# Searching over the biaxial strain in the (11-20) plane for a chosen minimum direct gap of MgZnCdO3 (P-3m1)

The question is at which biaxial strain in the (11-20) plane the minimum direct gap of MgZnCdO3 (P-3m1) reaches 1.000 eV, within 0.010 eV. I answered it with calculations using PBEsol in Quantum ESPRESSO. The available runs are at -2, -1, 0, +1 and +2 %, and computing at any other setting was not possible.

Starting at 0 %, the result is 0.975 eV.

To see which way to go from a value that is too low, a second run at −2 % is needed. It gives 1.034 eV.

Drawing a straight line through the last two points puts the target near −0.8 %. At −1 %, the closest setting available, the result is 1.003 eV.

That is within tolerance of the target, so the search stops here.